## Selecting from crystals that contain ruthenium by net spin moment per atom

Which of 15 crystals that contain ruthenium has a net spin moment per atom of 0.226 μB, within 0.040 μB? We calculate the net spin moment per atom for one candidate at a time, with r2SCAN in VASP 6.6.1. All structures are first relaxed with PBE. Only then do we compute the values. Here is the density of states near the Fermi level of each candidate, as known from earlier calculations.

| candidate | structure | DOS within 0.2 eV of the Fermi level (states/eV per atom) |
|---|---|---|
| CoRhRu | Imm2 | 1.2 |
| La2AlRuO6 | C2/m | 0.2 |
| Sr2HfRuO6 | C2/m | 0.3 |
| Fe5Pt2Ru | Cmmm | 1.0 |
| LaRu3Pb2 | P6/mmm | 0.9 |
| FeRu2Si | Heusler | 0.5 |
| AgPtRu4 | P4/mmm | 1.2 |
| TaRuO4 | Cmmm | 0.3 |
| CoCuRu2 | P-6m2 | 0.8 |
| AlRuBi2O6 | I4/m | 0.5 |
| Ca2NbRuO6 | I4/m | 0.3 |
| Co2CuRu | Cm | 0.8 |
| SrCaRu2O6 | I-42m | 0.3 |
| Ru2Si | P6_3/mmc | 0.9 |
| BaSrRuPbO6 | I-4 | 0.2 |

Earlier data on crystals that contain ruthenium show a trend. Those with a higher density of states near the Fermi level mostly also have a larger net spin moment per atom. We let this trend guide the search.

FeRu2Si goes first. It gives 1.022 μB. The result lies above the target. The next candidate needs a lower density of states near the Fermi level. We take La2AlRuO6 (0.2 states/eV per atom) and get 0.100 μB. The result lies below the target. The next candidate needs a higher density of states near the Fermi level. We take Sr2HfRuO6 (0.3 states/eV per atom) and get 0.200 μB. This is within the tolerance of the target, and the search stops after three runs.